Target: a volume per atom of 12.5 Å³, with a tolerance of 0.5 Å³, from a pool of 9 crystals of space group C222. We calculate candidates one by one with PBEsol in VASP 6.6.1.

The mean atomic mass of each candidate is already known and listed here.

```
candidate   mean atomic mass (u)
AuPdSn4Sb4                 126.5
Al8NiCuIr2                  60.2
In5Pb3                     149.5
Ta2NbVO8                    52.8
YCoNi3B                     55.8
Ti2NbGe6                    69.4
Ge5Pb3                     123.1
NbAl6Mo2                    49.6
TiV2Si6                     35.4
```

We can use what is known for crystals of space group C222. In earlier results, those with a higher mean atomic mass mostly had a larger volume per atom, so that is how we pick.

First up is Ge5Pb3, which gives 23.4 Å³. That is too high, so the next pick has a lower mean atomic mass: NbAl6Mo2, at 49.6 u. It gives 15.6 Å³. Above the target, so a lower mean atomic mass is next: TiV2Si6 with 35.4 u. Result: 12.9 Å³. That matches the target 12.5 Å³ within the tolerance, so this is the crystal we wanted.